The target was a mean nearest-neighbour distance of 1.5412 Å for Ge2CO6 (C222), with a tolerance of 0.0008 Å, and the setting to find was the pressure. All runs used PBE in Quantum ESPRESSO 7.5. The set of settings open to calculation was 0, 2.5, 5 and 7.5 GPa, and nothing else.

The starting point was 0 GPa, and the run there gave 1.5527 Å.

With the result too high, I used the fact that pressure usually brings the atoms closer together to pick the side of the next step. 2.5 GPa gave 1.5470 Å.

A linear estimate from the previous two points gave about 5.0 GPa. I ran the nearest available setting, 5 GPa, which gave 1.5416 Å.

That was within the tolerance of the target, so the search stopped there.

Here are all the runs described above, in the order I ran them:

| pressure (GPa) | mean nearest-neighbour distance (Å) |
|---|---|
| 0 | 1.5527 |
| 2.5 | 1.5470 |
| 5 | 1.5416 |